Objective: find the share of In replaced by Al at which the lattice parameter b of In2O3 (C2/m) reaches 3.319 Å, within 0.020 Å. Method: PBEsol calculations in VASP 6.6.1. The accessible settings are limited to 0, 25, 50, 75 and 100 %.

The first run, at 50 %, gives 3.172 Å.

The value is too low, and the direction of change is not yet known. A second run at 75 % gives 3.047 Å.

The last two runs, joined by a straight line, give an estimate of about 21 %. The next run is at 25 %, the nearest setting available, and gives 3.198 Å.

The step was too small. Going further, to 0 %, gives 3.314 Å.

This is within tolerance of the target, and the search ends.